At which pressure does the density of ZrTa4C5 (R-3m) reach 13.000 g/cm³, within 0.030 g/cm³? Calculations with PBE in VASP 6.6.1 are used to answer this. Calculations are available at 0, 5, 10 and 15 GPa and at no other settings.

A first calculation is made at 0 GPa and returns 12.585 g/cm³. So far the result is too low. It is known that pressure raises the density, and this points the search toward 10 GPa. The value there is 12.981 g/cm³. This lies within the tolerance of the target, and the search ends after two runs.